Which of the crystals of two elements reaches the wanted minimum direct gap?

We calculate the minimum direct gap of 10 crystals of two elements one by one with PBE+D3(BJ) in VASP 6.6.1 until one reaches 3.925 eV within 0.200 eV. A relaxation with PBE provides the crystal structures for these calculations.

Each candidate comes with a known mean atomic mass, listed below.

```
candidate,mean atomic mass (u)
AlCl3 (P321),33
Si3N4 (P6_3/m),20
SiC (Imm2),20
SiC (wurtzite),20
CaO (rock salt),28
SiO2 (Cc),20
Si3N4 (I-43d),20
BaI2 (Pnma),130
SiO2 (P6_222),20
AlAs (wurtzite),51
```

Earlier results for crystals of two elements show that those with a higher mean atomic mass mostly have a smaller minimum direct gap, and this guides the choice.

The first candidate is Si3N4 (P6_3/m), and its minimum direct gap comes out at 4.441 eV. We are above the target and move to a higher mean atomic mass: CaO, at 28 u, yields 4.026 eV. The result identifies this crystal as the one sought, which completes the search.